# A worked example: pressure and the mean nearest-neighbour distance of Nb (bcc)

Here we search for one setting. What pressure brings the mean nearest-neighbour distance of Nb (bcc) to 2.833 Å? We accept any result within 0.002 Å. The runs use LAMMPS with EAM. Keep in mind that we cannot pick any setting we like. Runs exist for 0, 2, 4 and 6 GPa and nothing else.

The first run is at 0 GPa. It gives 2.865 Å. Physics tells us that pressure usually brings the atoms closer together. The value is too high, so we step to 4 GPa. The result is 2.842 Å. A linear estimate gives about 5.6 GPa. We pick 6 GPa, the closest available setting. The run gives 2.832 Å. The result lies within the tolerance. The search is over after three runs.